This exercise finds the volume per atom giving W (Pm-3m) a pressure of −20 GPa, within 2 GPa. All runs are revPBE calculations in VASP. The choice of settings is limited to 17.055, 17.796, 19.279, 20.021 and 20.762 Å³.

The search begins at 19.279 Å³, with a result of −8 GPa. The value so far is too high. Since a smaller volume means a higher pressure, the next run uses 20.762 Å³. It gives −19 GPa. The target is reached at 20.762 Å³, with −19 GPa. This took two runs.